## Finding a crystal with a set density among crystals of space group P4/mmm

The question is which of 10 crystals of space group P4/mmm has a density of 5.547 g/cm³, within 0.200 g/cm³. The density is calculated with PBE in CP2K, one candidate at a time.

The mean atomic mass is available for all candidates. The table shows it.

```
candidate   mean atomic mass (u)
Al2SbP                     51.67
TaNbCo6                    78.43
SrZrTeO2                   67.69
CoMo                       77.44
YCd4SbS2O2                 75.64
Sr3ZrTi2O9                 39.59
Ca2NbBiO6                  47.80
PdIr                      149.32
Ba3Ti2SnO9                 51.36
La2GaBiBr3                113.75
```

Earlier results cover crystals of space group P4/mmm. Within this group, the density is mostly higher when the mean atomic mass is higher. This trend guides the next choice. Run 1: PdIr. Result: 16.730 g/cm³. Too high. The next pick is Al2SbP, whose mean atomic mass is lower, at 51.67 u. It gives 4.191 g/cm³. By a straight line through the last two points, the target needs a mean atomic mass of about 62.23 u. Of the remaining crystals, SrZrTeO2 is closest with 67.69 u. It yields 5.167 g/cm³. A straight line through the last two results puts the target at a mean atomic mass of about 73.93 u. Among those left, YCd4SbS2O2 comes nearest, at 75.64 u. It gives 5.676 g/cm³. The tolerance is met. This crystal is the result of the search.